To determine at which pressure the lattice parameter a of Li2WSnO6 (P4/m) comes to 5.3442 Å (within 0.0060 Å), we performed a series of PBEsol calculations with Quantum ESPRESSO. Runs can be carried out only at 0, 2.5, 5 and 10 GPa, with no intermediate settings.

At 0 GPa, the initial run returns 5.3815 Å. It is known that pressure usually shortens the lattice parameters. As the value reached so far is too high, the search moves to the side this points to, where 5 GPa gives 5.3162 Å. The linear estimate based on the last two runs is about 2.9 GPa, and the closest setting that can be used, 2.5 GPa, gives 5.3474 Å. Since this is within the tolerance, the search is complete after three runs.